# Locating the strain along [0001] under uniaxial stress at which In2Fe4Co (R-3m) attains a required volume per atom

To identify the strain along [0001] under uniaxial stress giving a volume per atom of 14.10 Å³ (tolerance 0.01 Å³) for In2Fe4Co (R-3m), we performed PET-OMat-S calculations in UPET at several settings. Runs are available at -1.5, -0.75, 0, +0.75 and +1.5 % and at no other settings.

Starting at 0 %, we obtain 14.00 Å³. Because stretching a crystal usually gives it more volume, a result that is too low points towards +0.75 %. The calculation at that setting gives 14.05 Å³. A linear estimate based on the last two points places the target near +1.50 %. We therefore ran at +1.5 %, the closest setting available, and obtained 14.10 Å³. This meets the target within the tolerance, and the search is therefore complete.

The runs discussed in this section are tabulated below in order of execution.

```
strain (%)  volume per atom (Å³)
0                          14.00
0.75                       14.05
1.5                        14.10
```